## A screen of crystals of three elements by maximum zone-centre phonon frequency without LO shift

The task is to find, among 12 crystals of three elements, one with a maximum zone-centre phonon frequency without LO shift of 364 cm⁻¹, to within 10 cm⁻¹. Each candidate is calculated separately with PET-MAD-S 1.6 in UPET 0.3.1.

Values of the volume per atom for all candidates, known from earlier calculations, are given here.

\begin{tabular}{lrr}
\hline
candidate & structure & volume per atom (Å³) \\
\hline
Cd6SeS5 & P3m1 & 25.898 \\
SrMgSe2 & R-3m & 25.324 \\
Si6SnPb & R3m & 23.972 \\
GaInF6 & R-3 & 12.865 \\
SrMgS2 & R-3m & 22.255 \\
KAu3S2 & C2/m & 26.666 \\
AlMoN & P4/nmm & 12.356 \\
MgSiO3 & R-3c & 10.475 \\
Si2GeP4 & P2\_1/m & 22.238 \\
LiMgBi & half-Heusler & 22.605 \\
InCu4Sn & F-43m & 14.951 \\
TaVSi2 & Cmmm & 14.343 \\
\hline
\end{tabular}

To choose among the candidates, we use what earlier results for crystals of three elements show: a larger volume per atom mostly comes with a lower maximum zone-centre phonon frequency without LO shift.

1. The first candidate is GaInF6, with a maximum zone-centre phonon frequency without LO shift of 618 cm⁻¹.
2. The value is too high. A larger volume per atom should help, so Si2GeP4 (22.238 Å³) is next. Its result is 531 cm⁻¹.
3. Since the result lies above the target, we turn to a crystal with a larger volume per atom. This is KAu3S2, at 26.666 Å³, and it gives 366 cm⁻¹.

The search ends with this crystal, after three runs.